The task is to find the biaxial strain in the (0001) plane at which Ag2BrCl (R-3m) has a mean nearest-neighbour distance of 2.8539 Å, within 0.0020 Å, using PET-OMat-S calculations in UPET 0.3.1. The calculations can only be run at a fixed set of settings: -3, -1.5, 0, +1.5 and +3 %.

The first run, at 0 %, gives 2.8434 Å.

It is well established that stretching a crystal usually moves its atoms apart. Given that the current value is too low, +1.5 % is the natural next choice, and it yields 2.8538 Å.

That meets the target within the tolerance, so no further runs are needed.